Which of 14 crystals that contain sulfur has a density of 7.47 g/cm³, within 0.20 g/cm³? We calculate the density for one candidate at a time, with HSE06 in VASP 6.6.1.

Each candidate comes with a known mean atomic mass, listed below.

| candidate | mean atomic mass (u) |
|---|---|
| KMg2GaS4 (I-42m) | 35.71 |
| Mg2SeS (P-4m2) | 39.91 |
| SnS2 (I-42d) | 60.94 |
| Pt8SeS7 (P1) | 116.50 |
| HgS (wurtzite) | 116.33 |
| Sr2CaS3 (P-3m1) | 51.92 |
| Ca2Mg4Se3S3 (P2/m) | 42.54 |
| Zn6Te5S (P31m) | 88.53 |
| MgZn2CdS4 (I-42m) | 49.46 |
| AlAgHg2S4 (I-42m) | 83.03 |
| ZrSnS4 (P-4m2) | 56.36 |
| ZnCu3S4 (P-43m) | 48.03 |
| CuAgSb2S4 (Pmn2_1) | 67.90 |
| CdAg2SnS4 (Pmn2_1) | 71.89 |

Among crystals that contain sulfur, a higher mean atomic mass mostly goes with a higher density, as earlier results show. This guides our next pick. The first candidate is Pt8SeS7. Its density comes out as 11.16 g/cm³. Above the target. Next comes CdAg2SnS4, with a lower mean atomic mass of 71.89 u. It gives 4.80 g/cm³. We draw a straight line through the last two points. It predicts the target near a mean atomic mass of 90.62 u. The closest remaining candidate is Zn6Te5S (88.53 u). Its result is 5.39 g/cm³. This is too low. So we pick a crystal with a higher mean atomic mass: HgS, with 116.33 u. It gives 7.40 g/cm³. This crystal fits the target of 7.47 g/cm³. We end the search here.